The workflow varies the biaxial strain in the (0001) plane for AlInSbP (R3m). It stops when the calculated density is within 0.010 g/cm³ of 4.625 g/cm³. All runs use PBEsol in VASP. Runs are possible only at the following settings: -2, -1, 0, +1 and +2 %.

The search starts at 0 %. The result is 4.494 g/cm³.

The current value is too low. It is known that stretching a crystal usually lowers its density. The search therefore moves to -2 %, which gives 4.624 g/cm³. This value lies within the tolerance. The search is complete after two runs.